The aim is to find the biaxial strain in the (001) plane at which the in-plane stress of AlP (zinc blende) reaches -2.6 GPa, to within 0.3 GPa. This is determined from calculations with PBEsol in ABINIT. Results can only be obtained for -2, -1, +1 and +2 %.

At +2 %, the first calculation gives 2.4 GPa. At this stage the result is too high. It is known that more stretching needs more tensile stress, so the search moved to -1 %, which gave -1.3 GPa. A linear estimate from the last two runs puts the target at roughly -2.1 %. The closest setting available is -2 %, and it gives -2.7 GPa. The result is within the tolerance, and no further runs are needed.